### A search of crystals that contain gallium for a specified formation energy

We sought, among 12 crystals that contain gallium, a crystal with a formation energy of -0.1622 eV/atom to within 0.0300 eV/atom. Candidates were calculated one after another with rev-vdW-DF2 using CP2K 2026.2. Earlier calculations provide the volume per atom for all candidates, as summarised below.

```
candidate,structure,volume per atom (Å³)
GaGe2SbS5,P3m1,21.07
Al2Ga3InN6,P31m,11.98
LiGaSe2,I-42d,23.79
Sc3GaC,Pm-3m,17.69
Al3Ga2Sb5,Imm2,30.12
Ga2AsBr,Pmn2_1,29.28
TaGaSe4,P2/m,23.77
Ga2InN3,Imm2,13.11
Al3Ga2B3N8,Pm,9.02
AlGaW2S8,Cm,18.71
Li2Ga2SeS3,C2,21.08
Ga2Ge2Te5,P-3m1,28.08
```

For crystals that contain gallium, earlier results indicate that the formation energy is mostly higher where the volume per atom is larger. The search made use of this relation.

The search started with GaGe2SbS5, whose formation energy comes out as -0.4546 eV/atom.

The value lies below the target. The next candidate, Ga2Ge2Te5, has a larger volume per atom of 28.08 Å³ and gives -0.1550 eV/atom.

As this value matches the target within the tolerance, the search ends with this crystal, after two runs in total.